I wanted to know at which biaxial strain in its plane the band gap of Ge2BiSb3Te8 (single layer) would come to 0.42 eV, within 0.02 eV. This was worked out with GLLB-SC calculations in GPAW. The atomic positions and cell shapes came from an earlier relaxation with r2SCAN. The only settings at which runs could be carried out were 0, +0.75, +1.5 and +2.25 %.

At 0 %, the first calculation gave 0.65 eV. Since the first run had been at the end of the available settings and its value was too high, the remaining candidates all lay on one side. Running +0.75 % next gave 0.56 eV. From a straight line through the two most recent runs, the target lay at about +1.92 %. The next run was made at +2.25 %, the nearest available setting, and gave 0.38 eV. The results at +0.75 % and +2.25 % were on either side of the target, so a run was made at +1.5 % in between. It gave 0.47 eV. No setting met the tolerance. Neighbouring settings +1.5 % and +2.25 % gave results on either side of 0.42 eV, yet both were too far from it. Of the two, +2.25 % came closest with 0.38 eV. Interpolating linearly between them gave an estimate of about +1.92 %.